Which of 9 crystals of space group Imm2 has a density of states near the Fermi level of 0.326 states/eV per atom, within 0.009 states/eV per atom? We calculate the density of states near the Fermi level one candidate at a time with rev-vdW-DF2 in Quantum ESPRESSO. For every candidate, the mean atomic mass is known beforehand and given below.

```
candidate,mean atomic mass (u)
Si2SnC3,35.15
Si3C2,21.66
Ge3C,57.48
Si2GeC2,30.56
Ge3C2,48.38
AlPd3Pb2Br2,115.06
Si4Ge2PbC3,50.08
Sn3C2,76.03
AlPd3Pb2I2,126.81
```

Earlier results for crystals of space group Imm2 show that those with a higher mean atomic mass mostly have a higher density of states near the Fermi level. This guides the choice of candidates. The calculation for Ge3C, the first candidate, yields a density of states near the Fermi level of 0.090 states/eV per atom. Too low. The next choice is AlPd3Pb2I2, whose mean atomic mass of 126.81 u is higher, and its result is 0.330 states/eV per atom. The result is close enough to 0.326 states/eV per atom, and this crystal completes the search.